# Solution sheet: minimum direct gap of crystals of three elements

Which of 15 crystals of three elements has a minimum direct gap of 1.0 eV, within 0.2 eV? The minimum direct gap is calculated for one candidate at a time, with r2SCAN+D3(BJ) in the unnamed code. Earlier calculations provide the volume per atom. The table shows it for each candidate.

```
candidate,structure,volume per atom (Å³)
Ca2SiO4,I4/mmm,10.4
MgZn2O3,P3m1,11.7
H3C4S,P2_1/c,11.4
HfSiO4,I4_1/amd,10.7
Ga8Se5S3,P3m1,23.4
ZrSn3Se8,P2/m,26.3
Sn4TeS7,P3m1,24.5
H8C9O,P2_1/c,8.7
Li2HfF6,P-31m,10.7
FeC5O5,C2/c,15.0
Sr2SiO4,I4/mmm,11.9
H2C3S2,P2_1/c,13.5
H4C8N,P-1,10.1
Y3NbO7,Cmcm,12.9
CaTiO3,I4/mcm,11.1
```

The rule for crystals of three elements is simple. A larger volume per atom mostly comes with a smaller minimum direct gap. So volume per atom guides the search.

The calculation for H4C8N comes first. It gives a minimum direct gap of 1.6 eV. This is too high, so we need a larger volume per atom. H3C4S has 11.4 Å³. Its result is 2.8 eV. This is further from the target, not closer. So the volume per atom is not the only factor. We go on with the search after H3C4S. Since the result is too high, a candidate with a larger volume per atom is chosen. H2C3S2 has a volume per atom of 13.5 Å³ and gives 1.4 eV. Linear estimate for the volume per atom: about 14.1 Å³. Nearest remaining candidate: FeC5O5, with 15.0 Å³. Result: 3.9 eV. FeC5O5 went the wrong way, against the rule of thumb. The volume per atom alone does not decide the result. We continue. With the result above the target, the next choice is Ga8Se5S3, which has a larger volume per atom of 23.4 Å³. Its result is 1.5 eV. From the last two results, a straight line points to a volume per atom near 25.1 Å³. Sn4TeS7 is nearest among the rest, at 24.5 Å³. It gives 1.1 eV. So this is the crystal we wanted. It meets 1.0 eV.